### Determination of the biaxial strain in the (0001) plane at which SiGe5C2 (R3m) attains a specified strain normal to the plane

At what biaxial strain in the (0001) plane does the strain normal to the plane of SiGe5C2 (R3m) reach 0.5 %, within 0.1 %? Calculations with PET-MAD-S 1.6 in UPET are used to answer this. Only the settings -2, -1, +1 and +2 % may be used for the runs.

Starting at −2 %, one obtains 1.1 %. The search has so far produced a value that is too high. Because a crystal that is stretched in a plane usually gets thinner across it, it proceeds to −1 %, where the result is 0.6 %. The result meets the target within the tolerance, and the search stops here, after two runs.